The task is to tune the pressure for Cs2O (R-3m) until its elastic constant C13 is 19 GPa, give or take 2 GPa. Each run is a PBEsol calculation in VASP 6.6.1. Runs are possible only at 0, 1.5, 3 and 4.5 GPa.

The first run is at 0 GPa. It gives 2 GPa. As the first run was made at an end of the range and fell short, there is just one direction left to explore. Trying 1.5 GPa gives 15 GPa.

The last step went the right way, but not far enough. So we go further, to 3 GPa. This gives 25 GPa. No setting meets the target. 1.5 GPa and 3 GPa are neighbours, and 19 GPa lies between their results. Neither result is within the tolerance. The closest is 1.5 GPa, with 15 GPa. A straight line between the two results reaches 19 GPa at about 2.1 GPa.

All runs so far are collected in the table below, in order.

```
pressure (GPa)  C13 (GPa)
0                       2
1.5                    15
3                      25
```